Target: minimum direct gap of ZrO2 (P2_1/c) equal to 4.12 eV, tolerance 0.03 eV. Variable: pressure. Method: PBEsol. Program: VASP. Runs are available only at the following settings: 0, 4, 8, 12 and 16 GPa.

Run 1, at 0 GPa: 3.63 eV.

First run: boundary setting, value too low. Consequently only one direction is open. The next run, with 8 GPa, returns 4.10 eV. This is within the tolerance, and the search ends.